# Tuning the lattice parameter c of Na3BS3 (C2/c) by share of S replaced by Se

The question is which share of S replaced by Se brings the lattice parameter c of Na3BS3 (C2/c) to 8.6689 Å, within 0.0100 Å. Each run uses PBEsol in VASP. Available settings for runs: 0, 33.3, 66.7, 83.3 and 100 %, and none in between.

The search starts at 66.7 % and gets 8.5945 Å.

The value falls short of the target, and the right direction is not yet clear. At 83.3 %, the result is 8.6665 Å. That meets the target of 8.6689 Å within tolerance. The search stops here, after two runs.